The task is to find the strain along [1-100] under uniaxial stress at which W4Se7S (P3m1) has a density of 8.801 g/cm³, within 0.010 g/cm³, using PET-MAD-S 1.6+D3(BJ) in UPET. Calculations are available only at the following settings: 0, +1.2, +2.4 and +3.6 %.

Starting at +1.2 %, the value comes out as 8.879 g/cm³. The result is too high, and because stretching a crystal usually lowers its density, the next setting is +2.4 %. It yields 8.802 g/cm³. The result meets the target of 8.801 g/cm³ within the tolerance, so no further run is needed. The search took two runs.